Which of 11 crystals of space group Cmmm has a volume per atom within 0.5 Å³ of 22.1 Å³? Candidates are calculated one by one with PBE in the unnamed plane-wave code.

Known values of mean atomic mass for all candidates are listed here.

```
candidate  mean atomic mass (u)
Be                          9.0
Hg3IrN2                   137.0
TiMoGe4                    72.4
WMo5                      110.6
CaF                        29.5
ZnS                        48.7
SrRhB3                     44.6
Si2SnB3                    34.6
Sr2B3                      41.5
AlO2                       19.7
Si2B3                      17.7
```

The choice is guided by earlier results for crystals of space group Cmmm: a larger volume per atom is mostly found where the mean atomic mass is higher.

The first calculation, for AlO2, yields a volume per atom of 14.2 Å³. To bring the value up, TiMoGe4 is calculated next, with a higher mean atomic mass of 72.4 u. It yields 15.8 Å³. The result is too low, so the next candidate has a higher mean atomic mass: WMo5, at 110.6 u. It gives 15.9 Å³. The value falls short of the target, so the search moves to a higher mean atomic mass. Hg3IrN2, at 137.0 u, gives 22.3 Å³. This is within the tolerance. The search ends after four runs with this crystal.